For HfGeO4 (P-42_1m), the biaxial strain in the (001) plane giving a density of 7.72 g/cm³, within 0.02 g/cm³, was sought. The runs used PBEsol in Quantum ESPRESSO. Runs were available for -1.2, 0, +1.2 and +2.4 %, and only for these.

A first run was made at 0 %. It gave 7.97 g/cm³. The result up to this point was too high, and stretching a crystal usually lowers its density. The search accordingly moved to +1.2 %, where the value was 7.84 g/cm³.

The straight line through the last two points crossed the target at about +2.3 %. At +2.4 %, the nearest setting, the result was 7.71 g/cm³. With this the target of 7.72 g/cm³ was met within the tolerance, and the search stopped.